To find the isotropic strain that gives YN (rock salt) a pressure of -2.6 GPa within 0.9 GPa, I ran PBE calculations in the unnamed code. We can only run the calculations at -3, -2.5, -2, -1.5, -0.5, +0.5, +1, +1.5 and +2.5 %.

Starting at +1.5 % gives -6.5 GPa.

The value so far is too low. Since compressing the lattice raises the pressure, the next run was +0.5 %, which gave -2.3 GPa.

This lies within the tolerance of the target, which ends the search.

Exactly -2.6 GPa would correspond to about +0.571 %, by interpolation between the runs.